# Tuning the bulk modulus of LiH (rock salt) by pressure

At which pressure does the bulk modulus of LiH (rock salt) come to 70.3 GPa, within 3.0 GPa? I used PBEsol calculations in VASP to find out. The answer has to come from runs at 0, 5, 10 and 20 GPa, as I cannot run at any other setting.

My first run was at 0 GPa, and the result is 37.6 GPa.

My first run used a setting at one end of the range, and its value came out too low. That leaves only the settings on one side, so I ran 5 GPa next. It gives 54.1 GPa.

The linear estimate from the last two runs is about 9.9 GPa. I used 10 GPa, the nearest setting available, and it gives 69.5 GPa.

With this result the search is finished, after three runs in total.